There are 8 crystals of space group Pnnm to choose from. The aim is a minimum optical phonon frequency of 14.66 cm⁻¹, within 1.00 cm⁻¹. Candidates are calculated one after the other with SevenNet-0 in SevenNet. For every candidate, the mean atomic mass is already known. The table lists it.

| candidate | mean atomic mass (u) |
|---|---|
| CoCuSn2 | 90.0 |
| CuPdSn2 | 101.8 |
| MgCl2 | 31.7 |
| NiCuSn2 | 89.9 |
| Ca3In2Sb4 | 93.0 |
| Ca3In2Bi4 | 131.8 |
| Ca3In2P4 | 52.6 |
| CoB4 | 20.4 |

Among crystals of space group Pnnm, a higher mean atomic mass mostly goes with a lower minimum optical phonon frequency. We use this to guide the search. The search starts with MgCl2, which gives 41.19 cm⁻¹. The result lies above the target. We therefore turn to a crystal with a higher mean atomic mass: NiCuSn2, at 89.9 u. Its value is 33.45 cm⁻¹. This is too high. The next candidate should have a higher mean atomic mass. We take CuPdSn2, with a mean atomic mass of 101.8 u. It gives 41.25 cm⁻¹. The result for CuPdSn2 moved away from the target, against the rule of thumb. The mean atomic mass is not all that counts. The search continues. To bring the result down, I turned to Ca3In2Bi4, which has a higher mean atomic mass of 131.8 u. Its result is 14.92 cm⁻¹. With this result the target is met. The search ends here.